Which of 9 crystals that contain oxygen has an effective hole mass of 1.954 mₑ, within 0.070 mₑ? To find out, the effective hole mass is calculated with PBEsol in GPAW 26.7.0, one candidate at a time.

Earlier calculations already provide the minimum direct gap of each candidate, listed in the table below.

| candidate | minimum direct gap (eV) |
|---|---|
| BaSrHfTiO6 (F-43m) | 2.471 |
| CaZnC2O6 (R-3) | 4.977 |
| ScInO3 (R-3c) | 1.931 |
| MgCdSnO3 (Pmm2) | 0.886 |
| TiNbAlO6 (P4_2nm) | 1.894 |
| Cu8SeSO2 (F-43m) | 1.187 |
| CaAlBiO (P6_3mc) | 0.699 |
| TaAlO4 (C2/c) | 3.286 |
| BaHfAl2O6 (P4/mmm) | 2.466 |

The choice is guided by a trend seen in earlier results for crystals that contain oxygen: those with a larger minimum direct gap mostly have a larger effective hole mass as well.

The first candidate is MgCdSnO3, and its effective hole mass comes out at 1.388 mₑ.

The value lies below the target. A larger minimum direct gap is needed, and TiNbAlO6, with 1.894 eV, gives 1.961 mₑ.

This is within the tolerance of the target value, so this crystal is the answer.